Runs with PBEsol in Quantum ESPRESSO were made to find the biaxial strain in the (0001) plane at which Ir3WO8 (R-3) had a mean nearest-neighbour distance of 1.996 Å, within 0.002 Å. Calculations could be carried out only at -1.2, 0, +1.2 and +2.4 %.

The search began at 0 %, which gave 1.982 Å. The current value was too low, and stretching a crystal usually moves its atoms apart. Accordingly, +1.2 % was chosen as the next setting. Its run gave 1.995 Å. This met the tolerance, and no further runs were needed. In total, two runs were made.